Searching crystals that contain zinc for a target volume per atom

One at a time, 9 crystals that contain zinc are calculated with PBEsol in Quantum ESPRESSO 7.5 until one reaches a volume per atom of 11.50 Å³, within 0.50 Å³.

For guidance, the mean atomic mass of each candidate is given here.

| candidate | structure | mean atomic mass (u) |
|---|---|---|
| ZnAu5Pt6 | P-6m2 | 185 |
| Zn2PI | P3m1 | 72 |
| ZnO | CsCl type | 41 |
| MgZn4CdO6 | R3 | 41 |
| Sr3Ca3ZnAu2Hg | Amm2 | 104 |
| Zn3Au | R-3m | 98 |
| Mg2ZnCoF8 | P-1 | 27 |
| MgZn4CdO6 | P3 | 41 |
| Mn3Zn4Cu | Cmmm | 61 |

In earlier results for crystals that contain zinc, those with a higher mean atomic mass mostly have a larger volume per atom. The choice of candidate follows this trend.

The first run, on Sr3Ca3ZnAu2Hg, yields 29.86 Å³. This is too high, so the next candidate has a lower mean atomic mass: Mg2ZnCoF8, at 27 u. It gives 11.25 Å³. This is the crystal the search was looking for.